This memo tracks a search on CoSi2 (fluorite). The pressure is varied until the volume per atom is 12.327 Å³ within 0.030 Å³. All runs use PBEsol in VASP. Runs are possible at 0, 3, 6 and 12 GPa only.

First run, at 0 GPa: 12.497 Å³. The value so far is too high. Since pressure lowers the volume per atom, the next setting is 3 GPa. It gives 12.312 Å³. This falls within the tolerance, and the search is done. For reference, interpolation puts exactly 12.327 Å³ at about 2.76 GPa.